**Required strain along [0001] under uniaxial stress for a target uniaxial stress in Co6Cu5Ru3 (P3m1)**

This memo tracks a search on Co6Cu5Ru3 (P3m1). The strain along [0001] under uniaxial stress is varied until the uniaxial stress is −3.374 GPa within 0.300 GPa. All runs use PBEsol in VASP. The calculations cover -1, -0.5, +0.5 and +1 %. No other settings are available.

Run 1 at −0.5 % gives −1.440 GPa. It is known that more stretching needs more tensile stress. The value is too high, so −1 % is the next setting. It gives −3.168 GPa. The result is close enough to −3.374 GPa. The search ends here, after two runs.